Which of 9 crystals of space group P6_3/mmc that contain nitrogen has a shear modulus of 84 GPa, within 3 GPa? We calculate the shear modulus with PBEsol in the unnamed code, one candidate after another. Earlier calculations give the formation energy of each candidate, as the following table lists.

```
candidate  formation energy (eV/atom)
ScTi2N                          -0.97
Zr2RuN                          -1.02
HfNbN2                          -1.52
Hf2AlN                          -1.17
ZnWN2                           -0.41
V2AlN                           -0.90
CaCuN                           -0.27
CdWN2                           -0.18
LuTaN2                          -1.69
```

Earlier results establish a rule that holds for crystals of space group P6_3/mmc that contain nitrogen: as the formation energy rises, the shear modulus mostly falls. This rule steers the search.

The search starts at ScTi2N, whose shear modulus is 69 GPa. To bring the result up, we take a crystal with a lower formation energy, namely Hf2AlN at -1.17 eV/atom. Its result is 115 GPa. The last two results, joined by a straight line, point to a formation energy of about -1.04 eV/atom. Among the candidates left, Zr2RuN with -1.02 eV/atom is nearest, and its result is 85 GPa. The result matches the target within the tolerance, which identifies this crystal as the one sought.